Mean nearest-neighbour distance among crystals that contain cadmium

The task is to find a crystal with a mean nearest-neighbour distance of 2.69 Å, within 0.03 Å, among 11 crystals that contain cadmium. The mean nearest-neighbour distance of each candidate is computed separately with MACE-MPA-0 in MACE.

For all candidates, the mean atomic mass is available beforehand:

```
candidate    structure  mean atomic mass (u)
Mg2CdSe2S         Imm2                    59
MgSc6CdC2        Fm-3m                    43
InCd2AgSe4          Cm                    95
LiCdO2            R-3m                    38
NaCd3            Fm-3m                    90
MgCdGe2O6           R3                    38
AlCdNiCu         F-43m                    65
Cd3HgTe2S2        P3m1                   107
Cd4Se3S          Pm-3m                    90
MgScGa3CdO8        R3m                    37
AlCdCuHgSe4        I-4                    90
```

In earlier results for crystals that contain cadmium, crystals with a higher mean atomic mass mostly have a larger mean nearest-neighbour distance. This rule, which applies to crystals that contain cadmium, directs the search. We begin with MgCdGe2O6 and obtain 1.95 Å. The result is below target, so a higher mean atomic mass is called for. InCd2AgSe4 has 95 u and comes out at 2.64 Å. Linear estimate from the last two points: a mean atomic mass of about 99 u. The closest remaining candidate is Cd3HgTe2S2, at 107 u, which gives 2.67 Å. The condition is satisfied, and the search is complete after three runs.